## Finding the strain along [001] under uniaxial stress at which MgSe (rock salt) reaches a target mean nearest-neighbour distance

The question is at which strain along [001] under uniaxial stress the mean nearest-neighbour distance of MgSe (rock salt) reaches 2.712 Å, within 0.001 Å. We answer it with PBEsol calculations in the unnamed code. The settings we can actually compute are 0, +1.2, +2.4 and +3.6 %, and no others.

The first run, at +3.6 %, gives 2.706 Å. The first run used a setting at the end of the range. Its result was too low. Only settings on one side remain. The next run uses +1.2 %. It gives 2.718 Å. The linear estimate from the last two runs is about +2.4 %. The nearest setting we can use is +2.4 %: 2.712 Å. That is within the tolerance, so the search stops here.